### The hunt through crystals of space group P-3m1 for a given minimum direct gap

The search covers 13 crystals of space group P-3m1, looking for one with a minimum direct gap of 0.63 eV, within 0.10 eV. Each candidate is calculated separately with LDA in FLEUR. The atomic positions and cell shapes were taken from r2SCAN relaxations done beforehand. The mean atomic masses of all candidates are known from the start:

| candidate | mean atomic mass (u) |
|---|---|
| Mg4ZnHgO6 | 38 |
| Mg4ZnCdO6 | 31 |
| LaSc2AlO6 | 35 |
| SrMg2Bi2 | 111 |
| Sc2InN3 | 41 |
| La2Se3 | 103 |
| BaCd2P2 | 85 |
| Mg3P2 | 27 |
| Ge3Te2Se | 92 |
| YAl5N6 | 26 |
| Pb6Te5Se | 163 |
| GaInCu2O4 | 47 |
| LaLuSc2O6 | 50 |

Within crystals of space group P-3m1, earlier results link a higher mean atomic mass to a smaller minimum direct gap in most cases. That link steers the choice. The search starts with Mg3P2, whose minimum direct gap turns out to be 1.71 eV. The value is above the target, so the next choice is BaCd2P2, with a higher mean atomic mass of 85 u, and it gives 0.58 eV. The value lies within the tolerance, which makes this crystal the answer to the search.